Problem: from 15 crystals of the Cu3Au type, find a crystal with a minimum optical phonon frequency of 121 cm⁻¹ (tolerance 5 cm⁻¹). The minimum optical phonon frequency is computed with PBE in Quantum ESPRESSO for one candidate at a time. For each candidate, the table lists the mean nearest-neighbour distance obtained in earlier calculations.

| candidate | mean nearest-neighbour distance (Å) |
|---|---|
| ScIn3 | 3.2073 |
| Ti3Sn | 2.9464 |
| LaPb3 | 3.5215 |
| Pd3Sn | 2.8586 |
| TaCo3 | 2.5680 |
| FeNi3 | 2.5075 |
| TaIr3 | 2.7729 |
| AgMo3 | 2.8253 |
| VPd3 | 2.7567 |
| ZnAu3 | 2.8932 |
| ZnPt3 | 2.7782 |
| TiPt3 | 2.7909 |
| NiPt3 | 2.7390 |
| Al3Rh | 2.7398 |
| TaAl3 | 2.8272 |

For crystals of the Cu3Au type, earlier results suggest that a larger mean nearest-neighbour distance usually comes with a lower minimum optical phonon frequency, so the choice follows that trend.

The first candidate is TiPt3. Its minimum optical phonon frequency comes out as 99 cm⁻¹.

The value is too low. Moving to a smaller mean nearest-neighbour distance, we calculate NiPt3, whose mean nearest-neighbour distance is 2.7390 Å, and obtain 116 cm⁻¹.

The search ends here after two runs: this crystal meets the target.